Calculations with r2SCAN in the unnamed code were made one candidate at a time to find which of 8 crystals that contain tungsten had a volume per atom of 15.451 Å³, with a tolerance of 0.200 Å³.

The table below lists the mean atomic mass of the candidates, which was known before the search began.

```
candidate  structure  mean atomic mass (u)
NaW2S4          P2/m                    74
MgPt2W        P4/mmm                   150
HfWO4        P-42_1m                    71
MgWN2       P6_3/mmc                    59
W3SnO8          Immm                    67
Ta2PtW        P4/mmm                   185
AlWCN           P3m1                    59
W2MoO9         P-3m1                    51
```

The selection was guided by earlier results for crystals that contain tungsten, in which the volume per atom was mostly larger where the mean atomic mass was higher.

A first calculation, for HfWO4, gave a volume per atom of 11.892 Å³.

As the value was below the target, MgPt2W was calculated next, having a higher mean atomic mass, 150 u. It gave 15.437 Å³.

It was thus the crystal that had been looked for, with a result matching the target of 15.451 Å³.